The search concerned CuAuSn2 (P-3m1): at which biaxial strain in the (10-10) plane would its volume per atom be 20.70 Å³, within 0.02 Å³? It was carried out with PET-MAD-S 1.6 in UPET 0.3.1. No settings other than -2.4, -1.6, -0.8 and 0 % could be used for the runs.

At −1.6 %, the first calculation yielded 20.45 Å³. The value obtained so far was too low. Since stretching a crystal usually gives it more volume, the next run used −0.8 %, which gave 20.58 Å³. A linear estimate from the last two runs placed the target near −0.06 %. The run was made at the nearest available setting, 0 %, and gave 20.71 Å³. The result was therefore close enough to the target of 20.70 Å³, and no further runs were made.